### Finding the biaxial strain in the (110) plane that sets the volume per atom of LiCl (rock salt)

Here the biaxial strain in the (110) plane is varied until the volume per atom of LiCl (rock salt) lies within 0.05 Å³ of 15.80 Å³. Every run uses PET-OMAD-S and the program UPET. It should be borne in mind that the computations are limited to -2, -1, 0, +1 and +2 %.

We begin at +2 % and obtain 16.73 Å³.

It is known that stretching a crystal usually gives it more volume. With the present result too high, that points us towards +1 %, and the calculation there gives 16.48 Å³.

A linear estimate from the last two runs puts the target at roughly -1.7 %. The nearest setting we can use is -2 %, and there the result is 15.79 Å³.

We are within the tolerance, so the search is complete.

For reference, the following table gathers every run made in this exercise, in the order performed.

| strain (%) | volume per atom (Å³) |
|---|---|
| 2 | 16.73 |
| 1 | 16.48 |
| -2 | 15.79 |